**Searching crystals that contain fluorine for a chosen band gap**

Among 13 crystals that contain fluorine, which has a band gap of 6.3 eV? We accept a deviation of 0.3 eV. The band gap comes from LDA calculations in the unnamed plane-wave code, one candidate at a time. The table gives the known mean atomic mass of each candidate.

| candidate | mean atomic mass (u) |
|---|---|
| InF3 (R-3c) | 43 |
| HgF (I4/mmm) | 110 |
| CaF2 (Pnma) | 26 |
| PbF2 (fluorite) | 82 |
| ScF3 (Pm-3m) | 25 |
| NaHF2 (R-3m) | 15 |
| CsCaF3 (cubic perovskite) | 46 |
| LiF (P6_3mc) | 13 |
| HgF2 (fluorite) | 80 |
| MgF2 (rutile) | 21 |
| LaOF (P4/nmm) | 58 |
| KF (P4/mmm) | 29 |
| Cs2GeF6 (Fm-3m) | 50 |

For crystals that contain fluorine, earlier results show that a higher mean atomic mass mostly goes with a smaller band gap. This guides the choice.

The first calculation, for HgF2, gives a band gap of 0.7 eV.

This lies below the target. We move to a lower mean atomic mass and pick LiF (13 u). It gives 7.8 eV.

With a straight line through the last two results, we expect the target near a mean atomic mass of 27 u. We take CaF2 (26 u) and get 8.0 eV.

The rule of thumb failed for CaF2. Its result is further from the target, so mean atomic mass is not the whole story. The search continues. Since the value is too high, the next candidate has a higher mean atomic mass. That is Cs2GeF6, with 50 u. Its result is 6.5 eV.

That matches the target of 6.3 eV. The search ends here.